We set out to find which biaxial strain in the (10-10) plane gives Ti4W5 (P-3m1) a density of states near the Fermi level of 1.147 states/eV per atom, within 0.006 states/eV per atom, by calculating with r2SCAN in the unnamed code. The choice is limited, as the calculations can be carried out only at -2, -1, 0, +1 and +2 %.

At 0 %, the starting point, the result is 1.177 states/eV per atom. That is too high, and a single run does not show which way to go, so a second is made at -2 %. It gives 1.135 states/eV per atom.

On a straight line through the last two points, the target falls at about -1.4 %. The closest setting we can use is -1 %, and it yields 1.149 states/eV per atom. That lies within the tolerance, and no further runs are needed.